The aim is to find, among 9 crystals that contain titanium, one with a maximum zone-centre phonon frequency without LO shift of 768.4 cm⁻¹, within 20.0 cm⁻¹. We calculate the maximum zone-centre phonon frequency without LO shift for one candidate at a time with MACE-MPA-0 in MACE.

Earlier calculations have already provided the mean nearest-neighbour distance for all candidates. They are:

\begin{tabular}{lrr}
\hline
candidate & structure & mean nearest-neighbour distance (Å) \\
\hline
HfTiCrN3 & I4mm & 2.05 \\
ZrTi3O8 & P2/m & 1.99 \\
TiAlCo & I4mm & 2.52 \\
Ti2Ge3SnO9 & P4/mmm & 2.10 \\
LaTiSeO2 & P4/mmm & 2.28 \\
TiNb2MoC2 & Cm & 2.14 \\
HfTiWC & P-6m2 & 2.37 \\
TiNbVN3 & Imm2 & 2.09 \\
TiAlCuIr & F-43m & 2.64 \\
\hline
\end{tabular}

Earlier results for crystals that contain titanium show that those with a larger mean nearest-neighbour distance mostly have a lower maximum zone-centre phonon frequency without LO shift. This helps decide which candidate to try next.

We start with HfTiWC, which gives 480.8 cm⁻¹. The result is below the target, so the next candidate should have a smaller mean nearest-neighbour distance. HfTiCrN3, with 2.05 Å, comes out at 523.1 cm⁻¹. That is too low, so next comes a crystal with a smaller mean nearest-neighbour distance: ZrTi3O8, at 1.99 Å. It gives 767.6 cm⁻¹. This is the crystal the search was after, found after three runs.